# Which of the crystals of space group I-4m2 has the wanted maximum zone-centre phonon frequency without LO shift

Among 13 crystals of space group I-4m2, we looked for one with a maximum zone-centre phonon frequency without LO shift of 386.9 cm⁻¹, allowing 20.0 cm⁻¹, and evaluated the candidates one by one with PET-MAD-S 1.6 in UPET. Below, each candidate is shown with its known mean atomic mass.

```
candidate   mean atomic mass (u)
Au4BrN                    146.97
GaSb                       95.74
YSc2AlN4                   32.73
Nb4CN2                     58.81
Si4Ge5Sn                   59.42
GeSb2Te2S2                 90.78
Ti2CO2                     27.95
TiCuAgRu                   80.09
Mg5TeSe4                   56.50
AlGa2SbP2                  58.36
MgCuAsCl                   49.56
ZnSn                       92.04
In2AuBiSe2                132.26
```

For crystals of space group I-4m2, earlier results show a lower maximum zone-centre phonon frequency without LO shift mostly where the mean atomic mass is higher, so this trend guides the search.

Starting with Ti2CO2, we obtain 756.6 cm⁻¹. The value is above the target, and the next candidate therefore has a higher mean atomic mass. For GaSb, with 95.74 u, the result is 143.4 cm⁻¹. The last two results, taken on a straight line, call for a mean atomic mass near 68.82 u, and the best match remaining, Si4Ge5Sn with 59.42 u, gives 399.3 cm⁻¹. With this the target of 386.9 cm⁻¹ is met within the tolerance, and this crystal is the answer.